This section searches 12 crystals with the Heusler structure for one whose mean nearest-neighbour distance is 2.5967 Å, within 0.0080 Å. Each candidate is calculated separately with rSCAN in GPAW.

For each candidate, the mean atomic mass is known in advance. The values are:

```
candidate  mean atomic mass (u)
TaW2Mo                   161.15
NbIrRu2                  121.82
CuRh2Sn                   97.02
TiNbRu2                   85.73
MnRh2Sn                   94.87
NbWMo2                   117.16
LiPd2Pb                  106.75
LiIn2Rh                   84.87
YInCu2                    82.70
LiPd2Ge                   73.10
HfInCu2                  105.10
LiPd2Si                   61.97
```

Earlier results for crystals with the Heusler structure show that a higher mean atomic mass mostly goes with a larger mean nearest-neighbour distance. This tendency guided the choice of candidates. Starting with TiNbRu2, the calculated value is 2.6963 Å. Since the result is too high, LiPd2Si is chosen next for its lower mean atomic mass of 61.97 u. Its calculated value is 2.5643 Å. A straight line through the last two results puts the target at a mean atomic mass of about 67.80 u. Of the remaining candidates, LiPd2Ge comes nearest, with 73.10 u, and gives 2.6112 Å. The search ended without a result. On the evidence of the computed values and the rule that guided the selection, the sought crystal would have a mean atomic mass between 61.97 u and 73.10 u, but none of the remaining untried candidates falls within that range. The closest value obtained was that of LiPd2Ge, at 2.6112 Å.